In this part I wanted to find out at which biaxial strain in the (0001) plane the volume per atom of TaNbCN (P3m1) reaches 10.70 Å³, within 0.04 Å³. To answer this I ran calculations with PET-MAD-S 1.6 in UPET. Only -2.4, -1.2, 0, +1.2 and +2.4 % could be used as settings in my runs.

I started at +1.2 % and got 11.11 Å³.

The value so far was too high. Since stretching a crystal usually gives it more volume, I moved to −1.2 %, which gave 10.70 Å³.

That is close enough to the target of 10.70 Å³, and the search ended after two runs.